## Selection among crystals of space group R3m by effective electron mass

Among 10 crystals of space group R3m, we seek one with an effective electron mass of 0.68 mₑ within 0.03 mₑ. The effective electron mass is calculated for one candidate at a time with PBEsol in GPAW 26.7.0. The minimum direct gap of each candidate, known from earlier calculations, is listed below.

```
candidate    minimum direct gap (eV)
Pt4TeS7                        0.819
Al3In2SbAs4                    0.348
Be3CdSe3S                      2.529
ScCdPS                         2.047
Sc2CS                          0.702
CaHf2PbO6                      3.889
ScAgO2                         1.935
AlInTeC                        0.533
Tl3SbS3                        1.112
Sc2O3                          3.572
```

The choice of the next candidate is informed by earlier results for crystals of space group R3m, in which the effective electron mass tends to be larger where the minimum direct gap is larger.

The first candidate is Sc2CS, with a calculated effective electron mass of 1.51 mₑ. The value lies above the target. The next candidate, Al3In2SbAs4, has a smaller minimum direct gap of 0.348 eV and gives 0.05 mₑ. From a straight line through the last two results, a minimum direct gap of about 0.501 eV is expected to meet the target. The remaining candidate nearest to this is AlInTeC, at 0.533 eV, giving 0.09 mₑ. The search ends without a crystal meeting the target of 0.68 mₑ. Given the computed values and the selection rule, a suitable crystal should have a minimum direct gap in the range 0.533 eV to 0.702 eV, yet no untried candidate lies in that range. The nearest value, 0.09 mₑ, was obtained for AlInTeC.